### Adjustment of share of Cr replaced by Co to meet a mean nearest-neighbour distance specification for CrSBr (single layer)

To find the share of Cr replaced by Co that brings the mean nearest-neighbour distance of CrSBr (single layer) to 2.435 Å (within 0.007 Å), a series of PET-OMat-S calculations was run in UPET. Runs are available only at 0, 25, 50, 75 and 100 %.

First, at 50 %: 2.343 Å. Since the value is too low and the direction is not yet known, a second run was made at 75 %. It gives 2.320 Å. The last step went the wrong way, so 25 %, on the other side, is next. It gives 2.377 Å. Not far enough yet. At 0 %, one step further, the result is 2.431 Å. That is within tolerance of the target, so the search stops here.